The problem is to find the biaxial strain in the (0001) plane at which the minimum direct gap of Sc4InN5 (R-3m) reaches 1.897 eV, within 0.010 eV. Calculations with r2SCAN in VASP 6.6.1 are used to answer it. Before these calculations, the structures were relaxed with a different method, PBEsol. The search is restricted to the settings at which runs can be performed, namely -1.6, -0.8, 0, +0.8 and +1.6 %.

A first calculation at 0 % gives a value of 1.811 eV. Because the value is too low and its dependence on the setting is not yet known, a second run follows at +1.6 %. It gives 1.927 eV. Between 0 % and +1.6 % the target must be crossed. Accordingly we calculate at +0.8 % and find 1.871 eV. We conclude that the target of 1.897 eV cannot be met with the available settings. It falls between the results for +0.8 % and +1.6 %, neighbours in the list, and both miss the tolerance. The closest result, 1.871 eV, belongs to +0.8 %. A linear fit between the two points reaches the target at about +1.17 %.